## A search over pressure for the wanted volume per atom of BaSrZr2O6 (Imm2)

The goal is a volume per atom of 13.84 Å³ for BaSrZr2O6 (Imm2), within 0.06 Å³. We look for the pressure that gives it. The runs use PBEsol in VASP. There are runs at 0, 4, 8 and 16 GPa. Those are the only settings we can use.

The search begins at 0 GPa, which gives 14.18 Å³.

Right now we are too high. From physics, pressure lowers the volume per atom. So the next run should use 4 GPa. That run gives 13.84 Å³. This meets the target 13.84 Å³ within the tolerance. No more runs are needed.